Out of 14 crystals that contain antimony, one with a minimum direct gap of 1.140 eV is sought, within 0.200 eV. Each candidate is calculated in turn with GLLB-SC in GPAW. Relaxation of the structures was done earlier, using PBE.

The table below gives the mean atomic mass of each candidate, known in advance.

```
candidate	structure	mean atomic mass (u)
Cs3Sb	Fm-3m	130.12
BaSbCl	Cc	98.18
Ba2ZnBiSb	Ima2	134.16
ScPb2SbO6	Imm2	67.71
TaSbO5	I4mm	54.67
Sb2AsPO10	C2	36.39
BaMg2Sb2	P-3m1	85.89
MgSb2O6	P4_2/mnm	40.42
Ga5SbP4	Imm2	59.43
SbF3	Fm-3m	44.69
Zr2Rh2BiSb	R3m	119.83
Al2GaSb3	P3m1	81.49
InAlSb2	R3m	96.33
Cs3Sb2I9	P-3m1	127.45
```

Earlier results for crystals that contain antimony show that those with a higher mean atomic mass mostly have a smaller minimum direct gap. This guides the choice of the next candidate.

ScPb2SbO6 is calculated first. The result is 4.989 eV.

The result is above the target. A crystal with a higher mean atomic mass is next, Ba2ZnBiSb at 134.16 u, and it gives 0.952 eV.

That settles it: this is the crystal that was looked for.